The aim is to find, among 11 crystals that contain vanadium, one with a formation energy of -0.6843 eV/atom (tolerance 0.0200 eV/atom). Each candidate is calculated in turn with r2SCAN in the unnamed plane-wave code. The mean nearest-neighbour distance of each candidate is known from earlier calculations:

```
candidate  structure  mean nearest-neighbour distance (Å)
V2W3N5         P-6m2                                2.127
VWPC             R3m                                2.181
HfTaVC2          R3m                                2.159
V6Mo             R-3                                2.546
TiVCN           P4mm                                2.065
Nb3V3CoRh         R3                                2.496
VW3Si6Ge2       C2/m                                2.589
V2CoRuGe2     Pmn2_1                                2.430
V7Ru          I4/mmm                                2.551
VW2Si4Ge2         Cm                                2.571
VWCS             R3m                                2.189
```

Previous results for crystals that contain vanadium say that a larger mean nearest-neighbour distance mostly means a higher formation energy, at least within this group. The search relies on that.

1. The calculated formation energy of V2CoRuGe2, the first candidate, is -0.2146 eV/atom.
2. The result is too high. V2W3N5, whose mean nearest-neighbour distance is 2.127 Å and so smaller, gives -0.6991 eV/atom.

That is close enough to -0.6843 eV/atom to be within the tolerance, so this crystal is the one sought.